**Which pressure gives Au (fcc) the lattice parameter a we want**

Take Au (fcc). Which pressure gives it a lattice parameter a of 4.081 Å, to within 0.005 Å? We'll find out by running PBEsol in Quantum ESPRESSO. Runs are possible at 0, 4, 8, 12 and 16 GPa. That's the full list.

At 12 GPa, the result is 4.001 Å. That's our starting point. Our value is too low. Because pressure usually shortens the lattice parameters, the next step is 8 GPa. It gives 4.024 Å. Draw a straight line through the last two runs. It hits the target at about -1.9 GPa. The nearest setting we can use is 0 GPa. There we get 4.078 Å. This one is within the tolerance. So we are finished. It took three runs.